Finding the biaxial strain in the (001) plane at which CsAlO2 (Fd-3m) reaches a target minimum direct gap

I ask at which biaxial strain in the (001) plane the minimum direct gap of CsAlO2 (Fd-3m) reaches 4.05 eV, within 0.01 eV, and answer this with PBE calculations in SIESTA. I could only run calculations at -1, 0, +1 and +2 %, so the answer is restricted to these settings.

At 0 %, the first calculation yields 4.23 eV. The value so far exceeds the target. To find the right direction, I make a second run at -1 % and find 4.26 eV. As the last step moved away from the target, the next run is at +1 %, on the other side. The result is 4.14 eV. From a linear estimate based on the last two runs, I expect the target near +2.5 %. I run the closest available setting, +2 %, and obtain 4.04 eV. This is close enough to 4.05 eV to meet the tolerance, and I stopped there.